Searching among crystals of the Cu3Au type for a crystal with a chosen density

Which of 9 crystals of the Cu3Au type reaches a density of 8.263 g/cm³, within 0.500 g/cm³? To answer this, the density is computed with PBE+D3(BJ) in the unnamed plane-wave code for one candidate at a time. The table below gives the mean atomic mass of each candidate, which is available before the search begins.

| candidate | mean atomic mass (u) |
|---|---|
| ScRu3 | 87.0 |
| CuAu3 | 163.6 |
| TiAl3 | 32.2 |
| Cu3Au | 96.9 |
| TiPt3 | 158.3 |
| AlNi3 | 50.8 |
| ScAl3 | 31.5 |
| Ga3Se | 72.0 |
| In3As | 104.8 |

For crystals of the Cu3Au type, a higher mean atomic mass has mostly been found together with a higher density in earlier results. The search uses this to decide which candidate to calculate next. The first candidate is Ga3Se, whose density comes out as 5.920 g/cm³. With the last result too low, Cu3Au is chosen next for its higher mean atomic mass of 96.9 u. Its calculation gives 12.513 g/cm³. The linear estimate from the last two results is a mean atomic mass of about 80.8 u. Among those left, ScRu3 lies closest (87.0 u) and gives 9.851 g/cm³. With the results in hand, the search comes to an end without a crystal that fits. Both the guiding rule and the values so far indicate a mean atomic mass between 72.0 u and 87.0 u for the wanted crystal, but the untried candidates all fall outside that range. The best approach to 8.263 g/cm³ was ScRu3's, at 9.851 g/cm³.